This part of the report searches for the biaxial strain in the (0001) plane that gives ZrHf (WC type) a volume per atom of 24.1 Å³, within 0.1 Å³, based on calculations with PET-MAD-S 1.6 in UPET. Only the settings 0, +1, +2 and +3 % were available for the runs.

At +2 %, the first calculation gives 23.8 Å³.

It is known that stretching a crystal usually gives it more volume. As the current value was too low, this pointed towards +3 %, and that run returned 24.1 Å³. This is close enough to the target of 24.1 Å³, so the search ended after two runs.